**Finding the crystal among crystals that contain gallium with the wanted Young's modulus**

The task is to pick out, from 9 crystals that contain gallium, one with a Young's modulus of 58.3 GPa within 6.0 GPa. The candidates are calculated singly with PBEsol in Quantum ESPRESSO. We already have the mean nearest-neighbour distance for all candidates from earlier work, as follows.

```
candidate,mean nearest-neighbour distance (Å)
ScGa5N6 (P-4m2),1.9654
MgGa2O4 (spinel),1.9805
GaAu3 (Cu3Au type),2.8687
SrGa2H2 (P-3m1),1.8660
GaHgSbTe (R3m),2.6761
Y3GaN4 (R-3m),2.3369
GaIn3P4 (Amm2),2.4512
Al2GaBi2P (Imm2),2.4980
GaIn2N3 (I4/mmm),2.1714
```

In earlier results for crystals that contain gallium, those with a larger mean nearest-neighbour distance have tended to show a lower Young's modulus, and we use that to choose the next candidate.

Starting with GaIn2N3, we get a Young's modulus of 276.1 GPa. To bring the value down to the target, we chose a crystal with a larger mean nearest-neighbour distance, namely GaAu3 at 2.8687 Å. The result is 36.8 GPa. Too low. Going to a smaller mean nearest-neighbour distance, we tried Al2GaBi2P (2.4980 Å) and got 70.8 GPa. Drawing a straight line through the two latest results, the target should sit at a mean nearest-neighbour distance of roughly 2.6343 Å. Among those left, GaHgSbTe is nearest at 2.6761 Å. Its result is 54.5 GPa. That matches the target of 58.3 GPa, so this crystal is our answer and the search is done.